This section records a search among 12 crystals that contain sulfur for one with a minimum direct gap of 1.757 eV, within 0.080 eV. Each candidate was calculated in turn with PBE in GPAW 26.7.0.

For all candidates, the mean atomic mass was known beforehand. It is listed here.

| candidate | mean atomic mass (u) |
|---|---|
| CdS (rock salt) | 72.23 |
| Cd3Se2S (I-4m2) | 87.87 |
| Cd3TeSeS (Cm) | 95.98 |
| BaS2 (Cmmm) | 67.15 |
| Al2S3 (R-3c) | 30.03 |
| In2CdS4 (spinel) | 67.18 |
| SnAs2S4 (Pnma) | 56.68 |
| Mg2Zn4SeS5 (P3m1) | 45.78 |
| Zn2CdHgS4 (P-42m) | 71.50 |
| Mg3Se2S (I-4m2) | 43.82 |
| Au2S (Pn-3m) | 142.00 |
| Rb2GeS3 (C2/m) | 56.62 |

For crystals that contain sulfur, earlier results indicate that a higher mean atomic mass mostly goes with a smaller value of minimum direct gap, and I chose the candidates with this in mind.

For the first candidate, Al2S3, the minimum direct gap is 2.715 eV. That is too high, so I turned next to a crystal with a higher mean atomic mass: BaS2, whose mean atomic mass is 67.15 u. It gives 1.669 eV. The result lies below the target, so the next candidate was SnAs2S4, with a lower mean atomic mass of 56.68 u. Its result is 0.764 eV. The result for SnAs2S4 moved away from the target, against the rule of thumb, so the mean atomic mass is not all that counts. I continue the search. Since the result is too low, the next candidate has a lower mean atomic mass. I chose Mg2Zn4SeS5 (45.78 u), which gives 1.774 eV. I therefore take this crystal as the answer to the search, after four runs in total.